# Search among crystals of space group P3m1 for a set density

Among 11 crystals of space group P3m1, one with a density of 6.5 g/cm³ (tolerance 0.2 g/cm³) is sought. The density is calculated candidate by candidate using rev-vdW-DF2 in CP2K 2026.2.

The candidates are listed below with their mean atomic mass, which is already known.

| candidate | mean atomic mass (u) |
|---|---|
| Zr2Se3S | 75 |
| Si5Ge2C3 | 32 |
| TaW3Se6S2 | 106 |
| WSnSe2S2 | 87 |
| K2Pb2SbP | 108 |
| ZrNbSnS6 | 55 |
| Ag2PbPI | 116 |
| InGe2SbTe5 | 113 |
| HfWSe4 | 113 |
| SiGe | 50 |
| InBSbN | 65 |

For crystals of space group P3m1, previous results suggest that the density is mostly higher when the mean atomic mass is higher, and the candidates are chosen with this in mind. The first candidate is TaW3Se6S2, with a density of 8.6 g/cm³. This is too high, so a crystal with a lower mean atomic mass is tried next: InBSbN, whose mean atomic mass is 65 u. It gives 6.0 g/cm³. The last two results, joined by a straight line, reach the target at a mean atomic mass of approximately 73 u. The next candidate is therefore Zr2Se3S (75 u), giving 5.1 g/cm³. Contrary to the rule of thumb, Zr2Se3S takes the value further from the target. Evidently the mean atomic mass is not the only factor. As the result is too low, the search moves to a higher mean atomic mass, choosing WSnSe2S2 (87 u). This gives 6.6 g/cm³. With this result the crystal sought has been found, and the search ends.